Target density: a search through crystals that contain carbon

Of 12 crystals that contain carbon, one was sought with a density of 4.84 g/cm³, within 0.20 g/cm³. The density was calculated candidate by candidate, using PBEsol in VASP 6.6.1. The mean atomic mass of each candidate was already known:

| candidate | structure | mean atomic mass (u) |
|---|---|---|
| CdGeAs4C2 | P-6m2 | 63.59 |
| Ti3V3Al2C4 | P3m1 | 33.20 |
| Ta4CN | P31m | 124.97 |
| Y3AlC | Pm-3m | 61.14 |
| NbC | zinc blende | 52.46 |
| Li2Mg2CO | R3m | 15.08 |
| Ga2In3Tl3C6 | Pm | 83.51 |
| BC2N | P222_1 | 12.21 |
| MoSi2C3 | P6_3mc | 31.36 |
| TiNb2CN2 | P-3m1 | 45.62 |
| Zr3HfNb2C3N3 | Pm | 59.67 |
| Ge4SnC | P2_1 | 70.21 |

Guide for the choice: in earlier results for crystals that contain carbon, those with a higher mean atomic mass mostly also had a higher density.

1. The search began with TiNb2CN2. Result: 7.36 g/cm³.
2. Since the value was too high, the next candidate needed a lower mean atomic mass. Li2Mg2CO, at 15.08 u, was run and gave 2.22 g/cm³.
3. Linear estimate from the last two results: target at a mean atomic mass of about 30.65 u. Closest remaining candidate was MoSi2C3 (31.36 u). Result: 4.69 g/cm³.

That matched the target of 4.84 g/cm³ within the tolerance, and the search among crystals stopped here.